**Strain normal to the plane of Si2GeC (P-4m2) as a function of biaxial strain in the (001) plane**

This section finds the biaxial strain in the (001) plane giving Si2GeC (P-4m2) a strain normal to the plane of 0.679 %, within 0.200 %, using PBE+D3(BJ) calculations in CP2K. No runs are provided outside the set -2, -1, +1 and +2 %.

Run 1: +1 %, result −0.702 %. The current value is too low. Since a crystal that is stretched in a plane usually gets thinner across it, the next setting is −2 %, which gives 1.696 %. The last two runs, joined by a straight line, give an estimate of −0.7 %. At −1 %, the nearest setting available, the result is 0.745 %. This value meets the target within the tolerance, and the search is finished after three runs.